At which pressure does the minimum optical phonon frequency of KLaO2 (R-3m) reach 116.7 cm⁻¹, within 1.0 cm⁻¹? We answer this with calculations using PBEsol in Quantum ESPRESSO 7.5. For this question, the runs are limited to 0, 2.5, 5 and 7.5 GPa. Other settings cannot be computed here.

For a start, we try 2.5 GPa, which gives 99.4 cm⁻¹.
Too low. To see which way the value moves, we need a second run, this time at 0 GPa. It gives 88.9 cm⁻¹.
A linear estimate based on the last two runs points to about 6.6 GPa. At 7.5 GPa, the nearest available setting, the result is 117.1 cm⁻¹.
Good, that lies within the tolerance of the target value. The search ends here.